## Finding the biaxial strain in the (001) plane at which LuNi2Si2 (I4/mmm) reaches a target maximum zone-centre phonon frequency without LO shift

Our aim is to find the biaxial strain in the (001) plane at which LuNi2Si2 (I4/mmm) has a maximum zone-centre phonon frequency without LO shift of 398 cm⁻¹, within 1 cm⁻¹. To this end we carry out a series of PET-MAD-S 1.6 calculations in UPET. The only settings at which we can run the calculation are -3, -2, -1 and 0 %.

Starting at -3 %, we obtain 403 cm⁻¹. A value that is too high at an end of the range tells us which way to go, since settings exist on one side only. The next step is -2 %, and this run gives 400 cm⁻¹. The straight line through the two most recent runs crosses the target at about -1.3 %. Taking the closest available setting, -1 %, we find 397 cm⁻¹. This meets the target of 398 cm⁻¹ within the tolerance, which brings the search to an end.